The formation energy of crystals that contain indium and the search for a specified value

This search examines 12 crystals that contain indium for a formation energy of -0.496 eV/atom, with a tolerance of 0.100 eV/atom. Each candidate is calculated individually with r2SCAN, using GPAW.

The candidates and their mean nearest-neighbour distance, as known from earlier calculations, are given in the table below.

| candidate | mean nearest-neighbour distance (Å) |
|---|---|
| TaInO4 (Cmc2_1) | 1.96 |
| AlGaIn2Sb4 (Cm) | 2.70 |
| In2SiGeO7 (C2/m) | 1.77 |
| ZnIn2Te4 (I-4) | 2.70 |
| In3Pb2Se2 (R-3m) | 3.08 |
| AlIn2SbP2 (P3m1) | 2.55 |
| AlGa3In2As6 (Cm) | 2.48 |
| AlInO3 (R-3) | 1.94 |
| InAu2 (I4/mmm) | 2.83 |
| InAuPdSb (F-43m) | 2.98 |
| In4Cu7Pd (P-3m1) | 2.63 |
| InBP2 (P-4m2) | 2.18 |

Among crystals that contain indium, a larger mean nearest-neighbour distance has in earlier results mostly gone with a higher formation energy, and the selection is guided accordingly. Starting with AlGaIn2Sb4, one obtains a formation energy of -0.249 eV/atom. Since the result is too high, the search moves to a smaller mean nearest-neighbour distance. The candidate In4Cu7Pd, whose mean nearest-neighbour distance is 2.63 Å, gives -0.065 eV/atom. With In4Cu7Pd, the result moves in the opposite direction to that suggested by the rule of thumb. The mean nearest-neighbour distance is clearly not all that counts, and the search continues with the remaining candidates. As the result exceeds the target, the next candidate should have a smaller mean nearest-neighbour distance. AlGa3In2As6, at 2.48 Å, is chosen and yields -0.446 eV/atom. This result matches the target within the tolerance, so the crystal is the one being looked for. The search required three runs.